# Tuning the volume per atom of Si2GeO6 (C2) by biaxial strain in the (001) plane

At which biaxial strain in the (001) plane does the volume per atom of Si2GeO6 (C2) come to 13.47 Å³, within 0.02 Å³? Calculations with PET-OMat-S in UPET 0.3.1 answer this. Runs are available only at the following settings: -0.75, 0, +0.75 and +1.5 %.

The search starts at +0.75 %, which gives 13.81 Å³. The value so far is too high. Since stretching a crystal usually gives it more volume, the next setting to try is 0 %, and it gives 13.64 Å³.

Drawing a straight line through the last two results puts the target near -0.75 %. The closest setting on offer is -0.75 %, and it gives 13.48 Å³. This result is close enough to the target of 13.47 Å³, and the search stops after three runs.